Among 10 crystals of three elements, a crystal with a volume per atom of 13.08 Å³, within 0.30 Å³, is sought. Calculations with LDA in the unnamed code are carried out for one candidate after another.

Known values of the mean atomic mass for the candidates are given in the following table.

| candidate | mean atomic mass (u) |
|---|---|
| Al5Sb4As (P4/mmm) | 69.69 |
| CrAuO2 (C2/m) | 70.24 |
| Sc3In2N5 (R-3m) | 43.45 |
| ZrHfO4 (I-4m2) | 55.62 |
| Ti2InN (P6_3/mmc) | 56.14 |
| In4PN3 (P-43m) | 66.53 |
| CaCo2O4 (spinel) | 31.71 |
| BaBiO3 (C2/m) | 78.86 |
| PdPt3Se8 (R-3) | 110.29 |
| CdNiS2 (Fd-3m) | 58.81 |

Earlier results for crystals of three elements show that those with a higher mean atomic mass mostly have a larger volume per atom. This was used to guide the choice of candidates.

The search begins with In4PN3, which gives 17.18 Å³.

With the result too high, Sc3In2N5 is taken next, as its mean atomic mass of 43.45 u is lower. It gives 11.40 Å³.

A straight line through the last two results puts the target at a mean atomic mass of about 50.16 u. Of the remaining candidates, ZrHfO4 comes closest with 55.62 u, and it gives 13.74 Å³.

For the mean atomic mass, the data obtained so far and the rule guiding the search place the wanted crystal between 43.45 u and 55.62 u. No untried candidate is found in this range, and the search is therefore closed without a match. Across three runs, the result nearest to 13.08 Å³ was recorded for ZrHfO4, at 13.74 Å³.